Search of crystals that contain phosphorus by density

Which of 15 crystals that contain phosphorus has a density of 1.32 g/cm³, within 0.20 g/cm³? The density is calculated for one candidate at a time, with vdW-DF-cx in SIESTA. The table below gives the known mean atomic mass of each candidate.

| candidate | structure | mean atomic mass (u) |
|---|---|---|
| Al6AsP5 | R3 | 33 |
| HfPN3 | Amm2 | 50 |
| GaP | zinc blende | 50 |
| In3SbP2 | C222_1 | 88 |
| BiPTe | P3m1 | 123 |
| Y2AsPS8 | I-4m2 | 45 |
| Be2Si2As3P | Pm | 41 |
| Li4SiPCN3 | Amm2 | 14 |
| BP | wurtzite | 21 |
| CaPbPI | Pmm2 | 101 |
| Ga3InAsP3 | Amm2 | 61 |
| Ga4SbAs2P | R3m | 73 |
| Mn2PCl | P4mm | 44 |
| Au2P3 | C2/m | 97 |
| AlAsPN | P-6m2 | 37 |

Earlier results for crystals that contain phosphorus help here. In these, the density is mostly higher when the mean atomic mass is higher. The calculation for BP comes first. It gives a density of 2.91 g/cm³. The value is too high. A lower mean atomic mass should help, so we try Li4SiPCN3 (14 u). It gives 1.38 g/cm³. This is the crystal we were looking for.